Using LAMMPS with MEAM, a series of runs for Mo (bcc) was made to locate the pressure that gives a volume per atom of 15.30 Å³ to within 0.05 Å³. At 0, 5, 10 and 20 GPa, and at no other setting, runs could be performed.

Starting at 0 GPa, the calculation yields 15.58 Å³. Given that pressure lowers the volume per atom, and that the value so far is too high, the next setting is 10 GPa. It gives 15.05 Å³. The linear estimate based on the last two runs is about 5.3 GPa. Running at the nearest available setting, 5 GPa, yields 15.30 Å³. This meets the target: at 5 GPa the value is 15.30 Å³, after three runs in total.